# What thickness of a film with (10-10) faces gives Al3NiCu2 (P-3m1) the density of states near the Fermi level we want?

At which thickness of a film with (10-10) faces does the density of states near the Fermi level of Al3NiCu2 (P-3m1) reach 0.29 states/eV per atom, give or take 0.01 states/eV per atom? Calculations with optB86b-vdW in VASP 6.6.1 can answer that. The crystal structures were relaxed beforehand with PBEsol, a different method from the one used for these values. The choice is limited to the settings that can actually be calculated, namely 3.6, 7.1, 10.7 and 14.3 Å.

A first calculation at 14.3 Å yields 0.26 states/eV per atom.

The opening run sat at one end of the range of settings, and its value was too low. With only one direction left to explore, we move to 10.7 Å, which produces 0.29 states/eV per atom.

With this result inside the tolerance, the search is complete after two runs.